### Adjustment of the density of Al4CuRh (Cmmm) by variation of the pressure

Sought is the pressure at which Al4CuRh (Cmmm) has a density of 4.87 g/cm³ (within 0.03 g/cm³). Calculations with PBEsol in Quantum ESPRESSO 7.5 are used for this. The runs are restricted to 0, 5, 10 and 15 GPa.

A first run at 0 GPa gives 4.67 g/cm³. It is known that pressure raises the density. With the current value too low, the search was therefore moved to 10 GPa, which gave 5.02 g/cm³.

A straight line through the last two runs reaches the target at about 5.7 GPa. The nearest available setting, 5 GPa, gives 4.86 g/cm³. The target of 4.87 g/cm³ is reached within the tolerance. No further settings were tried.